Among 9 crystals of space group P3m1 that contain tin, which one reaches a longitudinal speed of sound of 2.7 km/s, to within 0.1 km/s? Candidates are calculated one by one with PET-OMat-S in UPET. Each candidate's mean atomic mass is already available and appears in the table below.

| candidate | mean atomic mass (u) |
|---|---|
| Si4SnC5 | 29.1 |
| Ag2PdSn | 110.2 |
| CuAgSnBi | 124.8 |
| VGeSnC | 63.6 |
| In4Au3Sn2 | 143.1 |
| MgCdSnS3 | 58.6 |
| SiSn2 | 88.5 |
| SiGe3Sn2 | 80.6 |
| HgSnN2 | 86.8 |

For crystals of space group P3m1 that contain tin, earlier results suggest that a higher mean atomic mass mostly goes with a lower longitudinal speed of sound, and the choice of candidates follows this.

The first candidate is SiGe3Sn2, and its longitudinal speed of sound comes out as 4.4 km/s.

The result is above the target. I turn to a crystal with a higher mean atomic mass, Ag2PdSn (110.2 u), which gives 3.2 km/s.

A linear estimate from the last two results gives a mean atomic mass of about 122.5 u. The closest remaining candidate is CuAgSnBi (124.8 u). Its result is 2.9 km/s.

A straight line through the last two results puts the target at a mean atomic mass of about 134.5 u. Of those left, In4Au3Sn2 comes nearest (143.1 u). It gives 2.6 km/s.

So this is the crystal that fits the target of 2.7 km/s. The search ends after four runs.